# Screening of crystals of space group P-42m for a target volume per atom

Among 13 crystals of space group P-42m, we seek a crystal whose volume per atom equals 31.239 Å³ to within 0.700 Å³. Candidates are calculated one after the other with PBE, using GPAW.

The mean atomic mass of each candidate is already known and is listed in the following table.

<table>
<tr><th>candidate</th><th>mean atomic mass (u)</th></tr>
<tr><td>Zr3HfS8</td><td>59.1</td></tr>
<tr><td>Ta2SiGe4Pb</td><td>111.0</td></tr>
<tr><td>AlGaIn2As4</td><td>78.3</td></tr>
<tr><td>Ga2FeTe4</td><td>100.8</td></tr>
<tr><td>Si14GePb</td><td>42.1</td></tr>
<tr><td>Li2VCuS4</td><td>32.1</td></tr>
<tr><td>Y4P2Se2S</td><td>67.5</td></tr>
<tr><td>Zr3HfO8</td><td>48.3</td></tr>
<tr><td>Si14GeSn</td><td>36.5</td></tr>
<tr><td>MgZn2SnO4</td><td>42.2</td></tr>
<tr><td>In4SbAsP2</td><td>89.7</td></tr>
<tr><td>Zr3HfSe8</td><td>90.3</td></tr>
<tr><td>NaLi2TiCuSe4</td><td>51.6</td></tr>
</table>

In earlier results for crystals of space group P-42m, the mean atomic mass and the volume per atom mostly rise together, a higher mean atomic mass corresponding to a larger volume per atom. This trend directs the search.

For In4SbAsP2, the first candidate, the calculation gives 29.373 Å³.

The result falls short of the target. The next candidate is therefore Ga2FeTe4, whose mean atomic mass is higher at 100.8 u. Its result is 31.012 Å³.

Since this crystal matches the target of 31.239 Å³, the search concludes with it.